Tuning the mean nearest-neighbour distance of TaVCo4 (F-43m) by strain along [001] under uniaxial stress

For TaVCo4 (F-43m), the mean nearest-neighbour distance depends on the strain along [001] under uniaxial stress. Using CHGNet 0.3.0 in the chgnet package, we search for the strain along [001] under uniaxial stress that gives 2.435 Å, within 0.002 Å. Consider only -3.6, -2.4, -1.2 and 0 %, since runs at any other setting are not possible here.

Start with −3.6 %. The result is 2.422 Å.

The current result is too low. It is known that stretching a crystal usually moves its atoms apart. The search therefore moves to −2.4 %, which gives 2.435 Å.

This meets the target of 2.435 Å within the tolerance. The search ends after two runs.